**Which biaxial strain in the (100) plane gives the target Fermi velocity for CsRb (P4/mmm)**

Using Quantum ESPRESSO 7.5 with r2SCAN, I looked for the biaxial strain in the (100) plane at which the Fermi velocity of CsRb (P4/mmm) came to 5.062 ×10⁵ m/s, allowing a deviation of 0.007 ×10⁵ m/s. The geometries came from an earlier relaxation with PBE. The calculations could only be run at 0, +1, +2 and +3 %.

I started at 0 %, which gave 5.012 ×10⁵ m/s.
The result from the first run, made at an end setting, was too low. Because no setting existed past that end, the search could only continue in one direction, and +2 % gave 5.104 ×10⁵ m/s.
The last two runs, joined by a straight line, pointed to about +1.1 %. The closest setting I could use was +1 %, and it gave 5.059 ×10⁵ m/s.
So the answer was +1 %, where the value came out at 5.059 ×10⁵ m/s. In total the search needed three runs.